Using PBE in GPAW 26.7.0, we search for the biaxial strain in its plane at which the ionisation energy of Bi5SbS9 (single layer) equals 6.273 eV within 0.004 eV. In this exercise, calculations are limited to 0, +1, +2 and +3 %.

At 0 %, the first calculation gives 6.188 eV. Our first run sat at the end of the range of settings, and its value came out too low. Only settings on one side remain, so we try +2 % next, which gives 6.244 eV.

A straight line through the last two runs reaches the target at about +3.0 %. The nearest available setting is +3 %, which gives 6.273 eV. This is within the tolerance, so the search ends here.